The aim is to find the pressure at which TaRuN2 (P-6) has a mean nearest-neighbour distance of 2.0401 Å to within 0.0006 Å. Each run is a PBE calculation in GPAW. Only 0, 1.5, 3 and 6 GPa can be used as settings for the runs.

We start at 0 GPa and obtain 2.0415 Å.

The value so far is too high. Since pressure usually brings the atoms closer together, the next run uses 1.5 GPa, which gives 2.0384 Å.

Between the neighbouring settings 0 GPa and 1.5 GPa, the result crosses 2.0401 Å, but neither setting lands within the tolerance. The nearest result is 2.0415 Å, at 0 GPa. Interpolating linearly between the two gives about 0.7 GPa for the target.